Among 12 crystals that contain hafnium, one with a formation energy of -1.516 eV/atom, within 0.040 eV/atom, was sought. The formation energy was calculated for one candidate at a time with VASP 6.6.1 at the PBE+D3(BJ) level. For each candidate, the mean nearest-neighbour distance was determined in earlier calculations. These values are listed in the following table.

```
candidate    structure  mean nearest-neighbour distance (Å)
ZrHf3Te2Se6         Pm                                2.698
HfTaW2Se8        P-6m2                                2.584
HfPtTeSe3         P3m1                                2.631
HfPt2Te5Se        P3m1                                2.711
HfTiS4           P-3m1                                2.477
HfSn3Se4S4          Pm                                2.615
HfNbGe2O8         Pmm2                                1.945
Zr2HfTaS8         P2/m                                2.517
HfVPtSe6          P3m1                                2.562
ZrHf2SnTe8        P2/m                                2.886
Hf2TiSe6           R-3                                2.595
Zr4HfSn3S16       C2/m                                2.546
```

Earlier results for crystals that contain hafnium show that those with a larger mean nearest-neighbour distance mostly have a higher formation energy. This is used to guide the choice of candidates. A first calculation for HfPtTeSe3 gave -0.819 eV/atom. The value exceeds the target. Accordingly, HfTiS4, whose mean nearest-neighbour distance is smaller at 2.477 Å, was calculated next and yielded -1.529 eV/atom. This crystal meets the tolerance and is recorded as the result of the search, which required two runs.